Target shear modulus: a search among crystals of space group Pmmm that contain niobium

Target: a shear modulus of 20.77 GPa, within 2.00 GPa, among 11 crystals of space group Pmmm that contain niobium. Candidates are calculated sequentially with MACE-MPA-0 in MACE 0.3.16. The mean nearest-neighbour distance of each candidate is known from earlier calculations and is listed below.

| candidate | mean nearest-neighbour distance (Å) |
|---|---|
| NbCoRuMo | 2.70 |
| Ta3Nb5 | 2.83 |
| HfTiNb2O8 | 2.04 |
| TaNbRu2 | 2.76 |
| ZrNb3O8 | 2.06 |
| HfNb3O8 | 2.06 |
| NbWMo2Ge8 | 2.72 |
| Ti4TaNbAl9Mo | 2.78 |
| TiNb3O8 | 2.02 |
| Hf3NbN4 | 2.22 |
| TiNb2VO8 | 2.00 |

The search draws on a trend seen in earlier results for crystals of space group Pmmm that contain niobium, where a larger mean nearest-neighbour distance mostly comes with a lower shear modulus.

The search starts with HfNb3O8. Its shear modulus comes out at 71.64 GPa.

Too high. The next choice is Ti4TaNbAl9Mo, whose mean nearest-neighbour distance of 2.78 Å is larger, and it yields 61.15 GPa.

Since the value is too high, Ta3Nb5 is tried next because of its larger mean nearest-neighbour distance of 2.83 Å. Its result is 21.31 GPa.

With this result inside the tolerance, the crystal sought has been found.